For MgZnO2 (C2/m), the strain along [010] under uniaxial stress is varied until the static permittivity equals 16.72 within 0.10. Each run uses r2SCAN in the unnamed plane-wave code. Only the settings 0, +1, +2 and +3 % are accessible to the calculations.

The search starts at 0 %, which gives 15.53.

The first run used the outermost setting and gave a value that is too low. Only settings on one side remain, so the next run uses +2 %. It gives 16.70. The value is within the tolerance. The search ends.